Using PET-OMat-S in UPET, we calculate the change in volume per atom of 10 cadmium-doped crystals one at a time until we find one that reaches 1.874 % within 0.090 %. Earlier calculations provide the distance to the site's neighbours for each of the candidates, and we collect these values in the table that follows.

| candidate | crystal structure | defect | mean distance to neighbours (Å) |
|---|---|---|---|
| Ga5In3N8 | P3m1 | Cd-doped, cell of 48 atoms | 2.26 |
| CsAl3 | I-4m2 | Cd-doped, cell of 24 atoms | 2.72 |
| Ba2SrPt3Sb3 | R32 | Cd-doped, cell of 36 atoms | 2.78 |
| AlGaIn2N4 | I-4 | Cd-doped, cell of 32 atoms | 2.23 |
| LiZn | Fd-3m | Cd-doped, cell of 32 atoms | 2.77 |
| Au2P3 | C2/m | Cd-doped, cell of 30 atoms | 2.51 |
| NaTiCu3Se4 | P-43m | Cd-doped, cell of 36 atoms | 2.65 |
| Al2CuRu | P4/mmm | Cd-doped, cell of 32 atoms | 2.68 |
| AlGa4InP6 | R3 | Cd-doped, cell of 24 atoms | 2.53 |
| CuCSN | P6_3mc | Cd-doped, cell of 32 atoms | 2.15 |

Earlier results for cadmium-doped crystals show that those with a larger distance to the site's neighbours mostly have a smaller change in volume per atom, and this guides our choice among the candidates.

For the first candidate, Cd-doped CsAl3, the change in volume per atom comes to 1.109 %. Since the value is too low, the search turns to a smaller distance to the site's neighbours, choosing Cd-doped AlGa4InP6 (2.53 Å). It gives 1.903 %. The search ends with Cd-doped AlGa4InP6, whose value of 1.903 % meets the target after two runs.